The goal is to find the share of Bi replaced by P at which the lattice parameter a of CaZn2BiAs (P3m1) comes to 4.40 Å, give or take 0.01 Å. The tool for this is PBE, run in VASP 6.6.1. The calculations could be run only at 0, 33.3, 66.7 and 100 %.

The search begins at 100 %, which gives 4.12 Å. The first result, from an end of the range, was too low. All remaining settings lie on one side of it. The next choice is 33.3 %. That run returns 4.32 Å. By a linear estimate, the target lies near 7 %. The next run uses the closest setting, 0 %. It returns 4.40 Å. This meets the target closely enough, and the search ends.